The search covers 16 crystals that contain niobium, and ends when a candidate with a maximum zone-centre phonon frequency without LO shift of 224.64 cm⁻¹, within 20.00 cm⁻¹, is found. Each PBEsol calculation is done in Quantum ESPRESSO 7.5.

Each candidate's mean nearest-neighbour distance is already known from earlier work and is given in the table below.

| candidate | structure | mean nearest-neighbour distance (Å) |
|---|---|---|
| BaCaNb2O6 | Fm-3m | 2.184 |
| KNbO3 | P4mm | 2.096 |
| Li2TaNbO6 | Amm2 | 1.895 |
| NbSi2 | I4/mmm | 2.669 |
| KNbO3 | Amm2 | 2.075 |
| K2SrNb2O7 | I4/mmm | 2.137 |
| Na2NbSbO6 | P4/mmm | 2.129 |
| TaNbMo2 | P4/mmm | 2.763 |
| NbC | WC type | 2.259 |
| NbRh | P4/mmm | 2.769 |
| NbInO4 | I-4m2 | 2.002 |
| NaNbO3 | Pnma | 2.064 |
| NbCu3Se4 | P-43m | 2.425 |
| MgNbC2 | P4/mmm | 2.214 |
| TaNbN2 | Pmm2 | 2.207 |
| AgNbO3 | cubic perovskite | 2.137 |

Candidates are picked using a trend seen in earlier results for crystals that contain niobium, where a larger mean nearest-neighbour distance mostly goes with a lower maximum zone-centre phonon frequency without LO shift.

1. The first calculation, for NbC, gives a maximum zone-centre phonon frequency without LO shift of 515.12 cm⁻¹.
2. This is too high, so a crystal with a larger mean nearest-neighbour distance is tried next: TaNbMo2, whose mean nearest-neighbour distance is 2.763 Å. It gives 261.92 cm⁻¹.
3. As the result is too high, the search moves to a larger mean nearest-neighbour distance, choosing NbRh (2.769 Å). This gives 223.42 cm⁻¹.

This is the crystal being sought, so the search ends here.